We calculate the Young's modulus of 14 crystals that contain sulfur one after the other with SevenNet-0+D3(BJ) in SevenNet, until a value lies within 3.00 GPa of 34.97 GPa. The table below lists the formation energy of every candidate, taken from earlier calculations.

| candidate | structure | formation energy (eV/atom) |
|---|---|---|
| Zn4TeSeS2 | P3m1 | −0.6541 |
| CuInS2 | Ama2 | −0.5193 |
| Ga4TeSeS2 | R3m | −0.5443 |
| Ti2Si2SN4O | Cm | −1.4959 |
| Ba2Hf2S5O | I4/mmm | −2.2416 |
| Bi3SbTe4S2 | Cm | −0.2944 |
| WMoSe2S2 | P-6m2 | −0.8378 |
| Sn2Se3S | C2/m | −0.4461 |
| PtSn2S6 | C2/m | −0.4941 |
| Bi3SbS6 | R3m | −0.4407 |
| In6Se5S | Cm | −0.5155 |
| BaSeS | Cc | −1.5144 |
| Sb8Se3S9 | Pm | −0.3709 |
| CdHgTeS | P3m1 | −0.2821 |

The search draws on a trend seen earlier for crystals that contain sulfur: a higher formation energy mostly comes with a lower Young's modulus. For Zn4TeSeS2, the first candidate, the Young's modulus comes out at 52.94 GPa. The result exceeds the target. Moving to a higher formation energy, we take Sb8Se3S9 (−0.3709 eV/atom), which gives 34.61 GPa. This crystal fits the requirement within the tolerance, which completes the search after two runs.